# Picking one of the crystals that contain aluminium by its formation energy

Which of 11 crystals that contain aluminium has a formation energy of -2.667 eV/atom, within 0.100 eV/atom? The formation energy is calculated with PBE in VASP, one candidate at a time. The table below collects the mean nearest-neighbour distance for every candidate, as found in earlier calculations.

```
candidate,structure,mean nearest-neighbour distance (Å)
AlB2N3,R3,1.6250
Al3Cu2,P-3m1,2.4794
Al5In3O12,P1,1.9352
Sc2Zr3Al3,Amm2,2.9924
AlPO4,P6_3mc,1.5639
ScAlAs2,P4/mmm,2.6928
Al2O3,R-3c,1.8738
Sc3Al2BN6,P3m1,1.8796
Al8CoCuPtRh,Cmmm,2.4981
Al5GaP6,Pmm2,2.3830
Al5Co,P2/m,2.6144
```

To choose among the candidates, we use what earlier results show for crystals that contain aluminium: a larger mean nearest-neighbour distance mostly comes with a higher formation energy.

1. First calculated: Al8CoCuPtRh, giving -0.438 eV/atom.
2. Since the value lies above the target, we take AlPO4, whose mean nearest-neighbour distance is smaller at 1.5639 Å. Its result is -2.663 eV/atom.

This crystal is the one that was looked for, so the search stops here.